Among 15 iodine-doped crystals, I want the one whose substitution energy comes to 0.431 eV within 0.050 eV. The substitution energy is calculated with MACE-MPA-0+D3(BJ) in MACE 0.3.16, candidate by candidate. Earlier calculations give the following distance to the site's neighbours for the candidates:

```
candidate   crystal structure                                                            defect  mean distance to neighbours (Å)
GaInSeS                   R3m                                         I-doped, cell of 28 atoms                             2.80
SnSe2               CdI2 type                                         I-doped, cell of 27 atoms                             3.05
ZrHf3Se3S5                 Pm                                         I-doped, cell of 24 atoms                             2.95
ZnTe                 wurtzite                                         I-doped, cell of 36 atoms                             2.89
Bi2Sb4Te9                 P-1                                         I-doped, cell of 30 atoms                             3.22
Bi2Te2S                  R-3m                                         I-doped, cell of 35 atoms                             3.22
WTeSe                  P6_3mc                                         I-doped, cell of 24 atoms                             2.78
WMo3Te2Se6               P3m1                                         I-doped, cell of 36 atoms                             2.76
WSeS                        –                                  I-doped, sheet, cell of 36 atoms                             2.73
Sb2Se3                   Pnma                                         I-doped, cell of 40 atoms                             3.17
Al8Se7S                    Pm                                         I-doped, cell of 32 atoms                             2.76
As2Te3                   C2/m                                         I-doped, cell of 30 atoms                             3.20
LiInAsCl                  R3m                                         I-doped, cell of 28 atoms                             2.82
Sb2TeSe2                  R3m                                         I-doped, cell of 35 atoms                             3.15
KLiTe                  P4/nmm  I-doped, −1% biaxial strain in the (001) plane, cell of 24 atoms                             3.12
```

Earlier results for iodine-doped crystals show that those with a larger distance to the site's neighbours mostly have a lower substitution energy. I use this to choose the next candidate.

1. I begin with I-doped WTeSe and get 0.080 eV.
2. That is below the target. I move to a smaller distance to the site's neighbours and take I-doped WSeS (2.73 Å), which gives 0.955 eV.
3. That is above the target. I move to a larger distance to the site's neighbours and take I-doped WMo3Te2Se6 (2.76 Å), which gives 0.417 eV.

This is the crystal sought. Search finished after three runs.